Here we ask which of 11 crystals that contain sulfur comes within 6.00 K of a Debye temperature of 324.94 K. Calculations with PET-OMAD-S in UPET are run for one candidate after another. Here are the values of mean nearest-neighbour distance for the candidates, known from earlier calculations.

| candidate | mean nearest-neighbour distance (Å) |
|---|---|
| Na2PtS2 (Immm) | 2.60 |
| Li8TeS3 (Pm-3m) | 2.51 |
| K2Bi4S7 (C2/c) | 2.65 |
| CdZnS2 (P-4m2) | 2.38 |
| WS3 (ReO3 type) | 2.32 |
| WS3 (P6/mmm) | 2.33 |
| Pb4TeS3 (Pm-3m) | 3.04 |
| KLaS2 (R-3m) | 2.98 |
| Zn5Hg3S8 (Pm) | 2.36 |
| Pb4Te2SeS (C2/m) | 3.05 |
| Mg2Zn3TeS4 (R3m) | 2.38 |

For crystals that contain sulfur, earlier results point to an opposite trend: a larger mean nearest-neighbour distance mostly means a lower Debye temperature. That trend guides our choice. First up is Zn5Hg3S8. Its Debye temperature is 248.22 K. That is too low, so next we take a crystal with a smaller mean nearest-neighbour distance: WS3 (ReO3 type), whose mean nearest-neighbour distance is 2.32 Å. It gives 328.51 K. The search ends with WS3 (ReO3 type), whose result of 328.51 K meets the target of 324.94 K after two runs.